### Adjusting share of S replaced by Se to reach a target lattice parameter a in TaSnS4 (single layer)

We want the share of S replaced by Se at which TaSnS4 (single layer) has a lattice parameter a of 3.604 Å, with a tolerance of 0.004 Å. Each run is a PBEsol calculation in VASP. For this question, the set of allowed settings is fixed: 0, 25, 62.5, 87.5 and 100 %.

Starting at 0 %, the calculation gives 3.483 Å.

The result of the first run, made at the edge of the range of settings, was below the target. This leaves settings on one side only. Of these, 62.5 % is run next, with the result 3.558 Å.

The last step went the right way but not far enough. The next run is further on, at 100 %. It gives 3.604 Å.

The result meets the target of 3.604 Å within the tolerance. The search stops here.